Tuning the volume per atom of Ga2Tl2Te3Se (Pma2) through the share of Te replaced by S

Using UPET and PET-OMAD-S, we look for the share of Te replaced by S at which the calculated volume per atom of Ga2Tl2Te3Se (Pma2) equals 24.7 Å³, allowing a deviation of 0.2 Å³. The set of possible settings is fixed: runs can be made at 0, 33.3, 66.7, 83.3 and 100 %, but not at any other value.

As a starting point we take 33.3 %, and the result is 27.1 Å³.

This is too high, and from a single run we cannot tell which way to go, so we make a second run at 66.7 %. It gives 25.5 Å³.

Fitting a straight line through the last two runs, we expect the target at about 83 %, so the next run is at 83.3 %, the nearest possible setting. It gives 24.6 Å³.

That is close enough to the target of 24.7 Å³, and the search stops after three runs.

The following table gathers the runs just described, keeping the order in which they were done.

```
share replaced (%)  volume per atom (Å³)
33.3                                27.1
66.7                                25.5
83.3                                24.6
```